Finding a crystal with a chosen surface energy among films that contain copper

Target: a surface energy of 2.5 J/m², within 0.1 J/m². Candidates: 10 films that contain copper. I calculate them one by one with EAM, in LAMMPS.

Earlier calculations give the mean nearest-neighbour distance of each candidate:

| candidate | crystal structure | film | mean nearest-neighbour distance (Å) |
|---|---|---|---|
| Al4Cu(001) | Immm | 14.0 Å | 2.65 |
| Cu9Au2Pt(0001) | P-3m1 | 19.2 Å | 2.59 |
| Co2Cu(001) | P2/m | 6.2 Å | 2.48 |
| CoCuPt(11-20) | P3m1 | 6.6 Å | 2.51 |
| CoCu3Ag(010) | Imm2 | 7.3 Å | 2.54 |
| AlCuAg(11-20) | P3m1 | 4.2 Å | 2.61 |
| Ni2Cu5(100) | C2/m | 11.9 Å | 2.49 |
| AlCoCu(11-20) | P3m1 | 6.7 Å | 2.52 |
| CoCu2(001) | I4/mmm | 5.5 Å | 2.52 |
| NiCu5(110) | P4/mmm | 7.1 Å | 2.53 |

My choice follows earlier results for films that contain copper, in which the surface energy is mostly lower where the mean nearest-neighbour distance is larger.

I start with NiCu5(110). Its surface energy comes out at 2.2 J/m².

That is below the target. Next is Ni2Cu5(100), with a smaller mean nearest-neighbour distance of 2.49 Å. Result: 2.5 J/m².

That is the crystal sought. I needed two runs to find it.